# Choosing from crystals of space group Cm that contain selenium on the basis of band gap

Among 11 crystals of space group Cm that contain selenium, one is sought whose band gap lies within 0.040 eV of 1.121 eV. The band gap is obtained candidate by candidate from HSE06+D3 calculations in VASP.

The candidates and their known mean atomic masses are listed here.

```
candidate   mean atomic mass (u)
In4Sb4SeS3                 93.46
ZrHf3Se12                  98.40
Al5In3Se8                  69.45
Bi4TeSe3S2                126.46
In8Se5S3                   88.10
Al3InSe4                   63.96
Bi6Te3SeS5                125.06
Ga4Se3S                    68.48
Ga2SeS                     62.62
Zr3HfSe12                  87.49
AlIn3Se4                   85.92
```

Within crystals of space group Cm that contain selenium, earlier work shows that a smaller band gap is mostly found together with a higher mean atomic mass, and candidates are chosen accordingly.

1. The first candidate is Bi4TeSe3S2, with a band gap of 0.812 eV.
2. The result falls short of the target. The next candidate is therefore ZrHf3Se12, whose mean atomic mass is lower at 98.40 u, and it yields 1.119 eV.

That result is within the tolerance, and this crystal is therefore the one sought.